**Searching among crystals of space group Immm for a crystal with a target formation energy**

Out of 10 crystals of space group Immm we seek one whose formation energy is −0.59 eV/atom to within 0.09 eV/atom, computing the formation energy for one candidate at a time with PBEsol in GPAW.

The following values of mean nearest-neighbour distance come from earlier calculations on the candidates.

| candidate | mean nearest-neighbour distance (Å) |
|---|---|
| Ba2PdO3 | 2.24 |
| HfGeSn2O8 | 1.98 |
| GaIn3Te3Se | 2.91 |
| ZnPb2S3 | 2.66 |
| Si3GeO8 | 1.79 |
| Zr2Nb3CN4 | 2.20 |
| BaY2CuO5 | 2.21 |
| ZnAl2 | 2.78 |
| Ge5Se3S2 | 2.71 |
| Rb2VAsP | 2.75 |

In earlier results for crystals of space group Immm, those with a larger mean nearest-neighbour distance mostly also had a higher formation energy. This trend is used to decide which candidate to try next.

1. Starting with Ba2PdO3, the calculated formation energy is −2.00 eV/atom.
2. Because the last result falls short of the target, ZnAl2 is taken next for its larger mean nearest-neighbour distance of 2.78 Å. Its result is 0.03 eV/atom.
3. Joining the last two results by a straight line gives a mean nearest-neighbour distance of roughly 2.62 Å for the target. The nearest candidate left is ZnPb2S3 (2.66 Å), and it gives −0.49 eV/atom.

The search is concluded at this step. Given the rule that guided it and the values obtained, the mean nearest-neighbour distance sought lies between 2.24 Å and 2.66 Å. Among the candidates that have not been tried, there is none in this range. For comparison, the closest result was that of ZnPb2S3, at −0.49 eV/atom, after three runs in total.